# Tuning the onset of strong absorption of Rb2KNb3O9 (P3m1) by pressure

Here we look for the pressure at which the onset of strong absorption of Rb2KNb3O9 (P3m1) equals 4.862 eV, within 0.030 eV, based on HSE06 calculations in VASP. Runs are available only at the following settings: 0, 3, 6 and 12 GPa.

At 12 GPa, the starting point, the result is 4.396 eV.

Since the first value, taken at one end of the available settings, was too low, the remaining candidates all lie on a single side. Next comes 3 GPa, and it gives 4.846 eV. That is within the tolerance, so the search ends here.